# Search of sheets that contain bismuth for a specified value of ionisation energy

This section describes a search among 11 sheets that contain bismuth for one whose ionisation energy equals 5.692 eV, within 0.090 eV. Each candidate is calculated individually with r2SCAN+D3(BJ) in VASP 6.6.1.

The band gap of each candidate is known from earlier calculations and is listed below.

```
candidate,form,band gap (eV)
BiBr3,2 layers,3.252
AgBiP2Se6,4 layers,1.699
Bi2Sb4Te3Se6,2 layers,0.814
Bi2S2O,single layer,1.155
Bi2Te2Se,3 layers,0.710
Bi2Te3,3 layers,0.813
LuBiS2O,single layer,0.994
BiIO,2 layers,1.917
Bi2BrClO2,single layer,3.010
BiSbS2I2,2 layers,1.940
Bi3SbTe6,single layer,1.143
```

In earlier results for sheets that contain bismuth, those with a larger band gap have mostly shown a higher ionisation energy. The search makes use of this relation when selecting candidates.

The first candidate is Bi2BrClO2, whose ionisation energy comes out as 7.595 eV. Being above the target, this result points to a crystal with a smaller band gap. Bi2S2O, whose band gap is 1.155 eV, gives 5.087 eV. From the last two results, a linear estimate indicates a band gap of approximately 1.602 eV. The next candidate is therefore AgBiP2Se6 (1.699 eV), with the result 5.726 eV. This crystal meets the criterion, and no further candidates need to be examined.